**Determination of the pressure that sets the density of Al2Au (antifluorite)**

To find the pressure giving Al2Au (antifluorite) a density of 8.019 g/cm³ (tolerance 0.020 g/cm³), a series of rSCAN calculations was run in GPAW. Settings other than 0, 1.5, 3 and 6 GPa cannot be run.

At 1.5 GPa, the calculated value is 7.740 g/cm³. The current result is too low. Since pressure raises the density, the next run uses 3 GPa, on the side this indicates. It gives 7.832 g/cm³. A linear estimate from the last two points puts the target near 6.0 GPa. The run at 6 GPa, the closest available setting, gives 8.006 g/cm³. This is within the tolerance, and the search ends.